The following runs, performed with PBEsol in SIESTA, seek the pressure that brings the band gap of Sr2H2BrCl (P4mm) to 3.335 eV, with a tolerance of 0.050 eV. Calculations are available only at the following settings: 0, 4, 8, 12 and 16 GPa.

The first run, at 0 GPa, gives 3.932 eV.

At the extreme setting used first, the value was too high. This leaves only the settings on one side to be tried. The run at 4 GPa gives 3.629 eV.

A linear estimate based on the last two results places the target near 7.9 GPa. The closest setting that can be used is 8 GPa, and it yields 3.354 eV.

The result is within the tolerance, so no further run is needed. In total, three runs were made.